For Te (P3_121), what strain along [11-20] under uniaxial stress gives a volume per atom of 31.783 Å³ within 0.020 Å³? Calculations with PBEsol, done in VASP, will tell us. The calculations can only be run at the following settings: -2.25, -1.5, -0.75 and 0 %.

To start, we try 0 %, which gives 32.025 Å³. The result so far is too high. Since stretching a crystal usually gives it more volume, the next setting should lie on the side that corrects this, so we ran -1.5 %, which gave 31.792 Å³. That is close enough to the target of 31.783 Å³, and no further runs were needed. In total the search took two runs.